Which of the crystals of four elements has the wanted band gap

The aim was to find, among 14 crystals of four elements, one whose band gap is 0.78 eV to within 0.10 eV, calculating candidates one after another with mBJ in VASP. All structures were relaxed with HSE06 before these calculations.

For each candidate the mean atomic mass was known beforehand, as the table shows.

```
candidate,mean atomic mass (u)
CdCu2SiTe4 (Ama2),97.25
Ba3Ti2SnO9 (P-3m1),51.36
BaSrZn2O4 (Amm2),52.46
Cd2Si2AsP3 (C2),56.10
Sc2GaInN4 (P4mm),41.31
LuScNb2O8 (I-4m2),44.48
Al2CuAuS4 (I-4),55.34
La2GaAg3O6 (C2/m),63.93
LaGa2Ag3O6 (C2/m),58.16
AlGaAg2S4 (P3m1),55.09
Cd2Sn2AsP3 (C2),78.76
CdCu2SiTe4 (I-42m),97.25
InB4Sb4P (I-4),67.61
NaLi3C2O6 (P-3m1),13.65
```

For crystals of four elements, earlier results show a smaller band gap mostly where the mean atomic mass is higher, so this trend guides the search. We started with La2GaAg3O6, which gives 2.67 eV. The value is above the target, and the next candidate therefore has a higher mean atomic mass. For Cd2Sn2AsP3, with 78.76 u, the result is 0.99 eV. Since the result is too high, we chose CdCu2SiTe4 (Ama2), whose mean atomic mass is higher at 97.25 u, and obtained 0.76 eV. With this the target of 0.78 eV is met within the tolerance, and this crystal is the answer.